At which pressure does the volume per atom of AlP (wurtzite) come to 20.190 Å³, within 0.020 Å³? We answer this with r2SCAN+D3(BJ) calculations in the unnamed code. We can only run the calculation at 0, 0.5, 1 and 1.5 GPa.

To begin with, we calculate at 1.5 GPa and get 19.993 Å³.

With the value too low at this point, the physics helps: pressure lowers the volume per atom. Following that, the next setting is 0.5 GPa, which gave 20.200 Å³.

That falls within the tolerance, which finishes the search after two runs.

An interpolation between the runs suggests that exactly 20.190 Å³ corresponds to about 0.548 GPa.